## Finding a crystal with a chosen electron affinity among single layers

Question: which of 12 single layers has an electron affinity of 3.134 eV, within 0.100 eV? The electron affinity is calculated one candidate at a time with PBE in Quantum ESPRESSO. The crystal structures had been relaxed with PBEsol before these calculations.

Each candidate's band gap is already known from earlier calculations, as listed below.

<table>
<tr><th>candidate</th><th>band gap (eV)</th></tr>
<tr><td>PtS2</td><td>1.830</td></tr>
<tr><td>BiSb3Te6</td><td>0.779</td></tr>
<tr><td>HgBiSe2S</td><td>0.713</td></tr>
<tr><td>NiRuBr6</td><td>0.302</td></tr>
<tr><td>MgO</td><td>3.555</td></tr>
<tr><td>GeSnSe4</td><td>0.260</td></tr>
<tr><td>SrBi2Te4</td><td>1.233</td></tr>
<tr><td>GeBr2</td><td>2.312</td></tr>
<tr><td>Sn4S3O</td><td>1.544</td></tr>
<tr><td>Sn3Se2S2O2</td><td>1.643</td></tr>
<tr><td>PbI2</td><td>2.542</td></tr>
<tr><td>Pb2SO</td><td>1.260</td></tr>
</table>

In earlier results for single layers, band gap and electron affinity mostly move in opposite directions: a larger band gap goes with a smaller electron affinity. The next candidate is chosen on that basis. Starting with PtS2: 4.509 eV. Too high, so a crystal with a larger band gap is next: MgO (band gap 3.555 eV). It gives 1.658 eV. Drawing a straight line through the last two results gives about 2.662 eV for the band gap. Of those left, PbI2 (2.542 eV) is nearest: 3.741 eV. The search ended without a match. Based on the results so far and the search rule, the wanted crystal should have a band gap between 2.542 eV and 3.555 eV, but none of the untried candidates falls in that range. The closest result was that of PbI2, at 3.741 eV.